### Looking through films with (001) faces for a set value of ionisation energy

Aim: find among 12 films with (001) faces one whose ionisation energy is 4.49 eV, within 0.10 eV. Candidates are run one by one with PBEsol in GPAW.

From earlier work, the band gap of each candidate is as follows.

```
candidate	crystal structure	film	band gap (eV)
CsAgCl2(001)	Cmcm	11.1 Å	2.69
SrMgO2(001)	Pnma	16.3 Å	2.86
LiI(001)	rock salt	8.9 Å	4.25
CaF2(001)	Pnma	7.0 Å	6.84
KSbO2(001)	C2/c	9.2 Å	1.93
TaSeN(001)	P2_1/c	5.6 Å	0.31
HfTiO4(001)	P2_1	5.1 Å	2.89
Na3PS4(001)	I-43m	17.3 Å	2.30
ScInN2(001)	I4_1/amd	9.1 Å	0.24
Ge(001)	diamond	14.4 Å, H-capped	0.77
ZrTiO4(001)	I4_1/a	7.8 Å	3.10
Mg6SiGe2(001)	Immm	20.2 Å	0.20
```

As a guide: in earlier results for films with (001) faces, a larger band gap usually came with a higher ionisation energy. We begin with ZrTiO4(001). Its ionisation energy is calculated as 7.43 eV. Since that is too high, Mg6SiGe2(001) is run next for its smaller band gap (0.20 eV). It gives 3.95 eV. Linear estimate from the last two results: a band gap of about 0.65 eV. The closest remaining candidate is Ge(001), at 0.77 eV, which gives 4.52 eV. This is the crystal we were looking for, so the search stops here.